**Target minimum direct gap within a set of crystals of two elements**

Goal: find which of 10 crystals of two elements has a minimum direct gap of 3.1 eV, within 0.2 eV. Candidates are calculated one at a time with PBE0@PBE in GPAW. All calculations use structures relaxed with r2SCAN+D3(BJ).

The mean atomic mass is available for all candidates:

| candidate | structure | mean atomic mass (u) |
|---|---|---|
| AsI3 | R-3 | 113.9 |
| InSe | P-6m2 | 96.9 |
| SiBr4 | P2_1/c | 69.5 |
| BeCl2 | Ibam | 26.6 |
| TeCl4 | I4_1/amd | 53.9 |
| TeBr4 | I4_1/amd | 89.4 |
| AlSe | C2/m | 53.0 |
| TeI4 | I4_1/amd | 127.0 |
| GaSe | P-6m2 | 74.3 |
| HgI | I4/mmm | 163.7 |

Earlier results for crystals of two elements show that those with a higher mean atomic mass mostly have a smaller minimum direct gap. This guides the choice.

1. The first candidate is TeCl4, with a minimum direct gap of 4.7 eV.
2. Since the value is too high, we pick TeBr4, whose mean atomic mass is higher at 89.4 u. The result is 3.9 eV.
3. The last two results, joined by a straight line, point to a mean atomic mass near 124.9 u. Among those left, TeI4 at 127.0 u is closest, and it gives 3.1 eV.

This crystal is therefore the one looked for. Search complete after three runs.